Here is the search for a maximum atomic spin moment of 0.851 μB, within 0.100 μB, among 12 crystals that contain nickel. Each candidate was calculated in turn with r2SCAN in VASP. Relaxation of the structures was done earlier, with PBEsol.

The table below collects the density of states near the Fermi level of the candidates from earlier calculations.

```
candidate           DOS within 0.2 eV of the Fermi level (states/eV per atom)
NiPd (P4/nmm)                                                           0.868
Co4Ni2Ru (Cm)                                                           0.962
Fe2CoNi2Pt3 (Cmmm)                                                      0.399
LaEuNi2O6 (P4/mmm)                                                      0.518
FeNi2Pt (R-3m)                                                          0.972
CoNiCu (P3m1)                                                           0.926
Fe2Ni (Cmme)                                                            0.734
MnCo2Ni5 (Cmmm)                                                         0.832
Ni3Pd (P-6m2)                                                           1.699
FeCo2Ni (P4/mmm)                                                        0.693
MnNiPdPt (Pmmm)                                                         0.579
Co4Ni (Immm)                                                            0.860
```

Among crystals that contain nickel, a higher density of states near the Fermi level has mostly gone with a smaller maximum atomic spin moment in earlier results. That steered which candidate I picked next. First up was LaEuNi2O6, with a result of 6.096 μB. Too high, so I picked Ni3Pd, whose density of states near the Fermi level of 1.699 states/eV per atom is higher. Its result was 0.821 μB. This one fits, and the search ended after two runs.